## Finding the share of Sn replaced by Ge that gives Sn2Te (P2_1/m) a set density

The question is which share of Sn replaced by Ge brings the density of Sn2Te (P2_1/m) to 5.167 g/cm³, within 0.009 g/cm³. Each run uses rVV10 in VASP 6.6.1. Runs can be made at 0, 37.5, 50, 87.5 and 100 % and at no other settings.

The search starts at 87.5 % and gets 5.194 g/cm³. One run cannot tell which way lowers the value. A run at 100 % gives 5.151 g/cm³. Neither 87.5 % nor 100 % gives a result within tolerance of the target, 5.167 g/cm³, although the target lies between their results. The nearer one is 100 % (5.151 g/cm³). By a straight line between the two, the target would be reached at about 95 %.